## Tuning the density of WTeSe (P6_3mc) by biaxial strain in the (0001) plane

Calculations with LDA, run in SIESTA 5.4.2, were set up to find the biaxial strain in the (0001) plane at which the density of WTeSe (P6_3mc) reached 10.129 g/cm³, give or take 0.020 g/cm³. Only a fixed set of settings was available for the simulations: -2.25, -1.5, -0.75 and 0 %.

A first calculation at −2.25 % yielded 10.241 g/cm³. The value so far was too high. Since stretching a crystal usually lowers its density, the next run used −0.75 %, which gave 10.010 g/cm³.

A straight line through the last two runs reached the target at about −1.52 %. The nearest available setting was −1.5 %, which gave 10.126 g/cm³. With that, the target of 10.129 g/cm³ was met, and the search stopped.